Among 15 crystals that contain aluminium, one is to be found whose c-axis Drude plasma energy equals 3.1 eV within a tolerance of 0.2 eV. The candidates are calculated one after another, with PBEsol in the unnamed code.

Earlier calculations provide the Fermi velocity for every candidate, as given in the following table.

| candidate | structure | mean Fermi velocity (×10⁵ m/s) |
|---|---|---|
| TiAlRhIr | P4mm | 3.06 |
| TaAlCoRh | P4mm | 4.26 |
| TiAlAg2 | P4mm | 3.89 |
| Al2CuRu | P4/mmm | 6.53 |
| Ti2AlAg | P3m1 | 2.63 |
| AlInP2 | R-3m | 5.81 |
| Ti2AlN | R3m | 3.48 |
| TiAl2Rh | P3m1 | 2.08 |
| Ti2AlW | P4/mmm | 3.88 |
| Al2NiRu | P4/mmm | 5.32 |
| TaAlC2 | R-3m | 7.58 |
| Ti2AlCu | I4/mmm | 3.22 |
| AlCu3 | I4/mmm | 9.49 |
| AlNiPt | I4mm | 5.20 |
| AlGaRu2 | P4/mmm | 4.55 |

For crystals that contain aluminium, earlier results indicate that the c-axis Drude plasma energy is mostly higher where the Fermi velocity is higher. This trend is used in choosing the next candidate.

Al2CuRu is calculated first. The result is 5.0 eV. This is too high, so a crystal with a lower Fermi velocity is taken next: TaAlCoRh, whose Fermi velocity is 4.26 ×10⁵ m/s. It gives 5.5 eV. The outcome for TaAlCoRh moves away from the target, so the Fermi velocity is seen to be an imperfect guide. The search is continued with the remaining candidates. A value above the target calls for a crystal with a lower Fermi velocity. The choice falls on TiAl2Rh (2.08 ×10⁵ m/s), which yields 3.2 eV. This result is within the tolerance of the target, so the search among the crystals is complete.